This section asks which of 10 crystals of space group R3 that contain oxygen reaches a minimum direct gap of 3.190 eV, to within 0.100 eV. Candidates are calculated one by one with r2SCAN in the unnamed plane-wave code. Each crystal structure had first been relaxed using PBE. Each candidate's mean atomic mass is already available. The values are given below.

```
candidate	mean atomic mass (u)
Cd2GeSnO6	51.2
HfZn2SnO6	52.4
LaSc2GaO6	39.5
YGaIn2O6	48.4
MgZnSiGeO6	28.6
Ga3InO6	42.0
Al3GaO6	24.7
YGa3O6	39.4
Li7NbO6	17.0
Li7TaO6	23.3
```

Within crystals of space group R3 that contain oxygen, earlier results show a trend. Those whose mean atomic mass is higher mostly have a minimum direct gap that is smaller. This trend guides which candidate is taken next. YGa3O6 is calculated first. The result is 3.482 eV. Since the result lies above the target, a crystal with a higher mean atomic mass is taken next: LaSc2GaO6, at 39.5 u, which gives 4.900 eV. Contrary to expectation, LaSc2GaO6 lies further from the target. This shows that the mean atomic mass alone does not decide the outcome. Since the result is too high, HfZn2SnO6 is chosen next for its higher mean atomic mass of 52.4 u. It yields 3.120 eV. This value is within the tolerance. The search thus ends after three runs with this crystal.